The aim is to find the biaxial strain in the (001) plane at which BN (zinc blende) has a mean nearest-neighbour distance of 1.556 Å (within 0.001 Å), using PBE calculations carried out with Quantum ESPRESSO. At -2.4, -1.6, -0.8 and 0 %, and at no other setting, runs could be performed.

The first run, at -0.8 %, gives 1.563 Å. Because stretching a crystal usually moves its atoms apart, a result that is too high points to -2.4 % as the next setting. That run gives 1.550 Å. Next, -1.6 % is chosen as the available setting nearest to -1.66 %, where a straight line through the last two results meets the target. It gives 1.556 Å. Since this is within the tolerance, no further runs are needed, and the search is complete after three runs.

All runs described above are listed below in the order in which they were made.

| strain (%) | mean nearest-neighbour distance (Å) |
|---|---|
| -0.8 | 1.563 |
| -2.4 | 1.550 |
| -1.6 | 1.556 |